**Screening of crystals that contain aluminium for band gap**

This memo describes a search among 10 crystals that contain aluminium for one with a band gap of 1.56 eV, within 0.06 eV. Candidates are calculated one by one with r2SCAN in VASP. The calculations were performed on structures that had been relaxed beforehand with PBE. For all candidates, the mean atomic mass is available in advance, as given in the following table.

```
candidate	structure	mean atomic mass (u)
La2AlRuO6	I4/m	50.2
Al2GaBN4	P3m1	23.8
Sc2AlN3	I4/mmm	26.5
AlGa2In3N6	P31m	49.6
KLaAl2Ge2	Pmm2	62.9
AlIn4As2P3	R3m	72.9
HfVAlC	P-3m1	67.1
Zn6AlBi	R-3m	78.5
AlGaCu2O4	P2/m	36.0
AlGaCo2Cu2As2	Pm	61.4
```

Previous results for crystals that contain aluminium suggest that a higher mean atomic mass is mostly accompanied by a smaller band gap. The next candidate is chosen on this basis.

The search begins with KLaAl2Ge2. Its band gap is calculated as 0.00 eV.

Since the result falls short of the target, the next candidate should have a lower mean atomic mass. This is AlGaCu2O4 (36.0 u), which gives 1.60 eV.

The search concludes with AlGaCu2O4, whose value of 1.60 eV is within tolerance of the target of 1.56 eV.